**Dependence of the electron affinity of InSe (single layer) on biaxial strain in its plane, with a search for a set value**

For InSe (single layer), the biaxial strain in its plane is sought at which the electron affinity comes to 4.721 eV, with a tolerance of 0.020 eV. Each run uses PBE as implemented in GPAW 26.7.0. The available runs are restricted to the settings -2, -1, 0, +1 and +2 %.

The first run, at 0 %, gives 4.497 eV. This is below the target, and a single run does not show in which direction to move. A second run is therefore made at -2 %. It gives 4.266 eV. Drawing a straight line through the two most recent results gives about +1.9 % for the target. The run at +2 %, the nearest available setting, gives 4.732 eV. This meets the target within the tolerance, and the search is concluded.